Which of 13 crystals of 5 elements has a formation energy of -1.35 eV/atom, to within 0.09 eV/atom? We calculate the formation energy one candidate at a time with PBEsol in VASP 6.6.1.

The mean nearest-neighbour distance of each candidate is known from previous calculations and is given in the table.

```
candidate,structure,mean nearest-neighbour distance (Å)
Ni2PtIrSi2Ge2,Pm,2.345
Li2SiSnCO7,P2_1/m,1.606
AlGa2In2SbAs4,Cm,2.504
BaSrNiWO6,F-43m,2.113
Cd2GeSnAsP3,P1,2.426
Zn2Pb2Te2SeS,P3m1,2.572
AlIn3SbAsP2,Cm,2.510
Sn5PbTeSe2S3,Cm,2.888
CaHfSnPbO6,F-43m,2.200
Sc4AlGa2InN8,Cm,2.145
LiHfTiBiO6,F-43m,2.107
Ga2In2SbAsP2,P1,2.456
CoPd4PtSi2Ge,Pm,2.430
```

Earlier results for crystals of 5 elements show that those with a larger mean nearest-neighbour distance mostly have a higher formation energy. This guides the choice of candidates.

1. For Cd2GeSnAsP3, the first candidate, the formation energy is -0.08 eV/atom.
2. Since the value is too high, we move to LiHfTiBiO6, which has a smaller mean nearest-neighbour distance (2.107 Å). The result is -2.49 eV/atom.
3. A straight line through the last two points reaches the target at a mean nearest-neighbour distance near 2.258 Å. The best match left is CaHfSnPbO6, with a mean nearest-neighbour distance of 2.200 Å, which gives -2.43 eV/atom.
4. Too low, so we pick a larger mean nearest-neighbour distance. For Ni2PtIrSi2Ge2, with 2.345 Å, we get -0.51 eV/atom.

To sum up the search: to reach -1.35 eV/atom, the wanted crystal would need a mean nearest-neighbour distance somewhere between 2.200 Å and 2.345 Å. This follows from the rule we used and from the results we already have. Among the candidates not yet tried, none has a mean nearest-neighbour distance in that range, so we end the search here. The best we reached was -0.51 eV/atom, for Ni2PtIrSi2Ge2.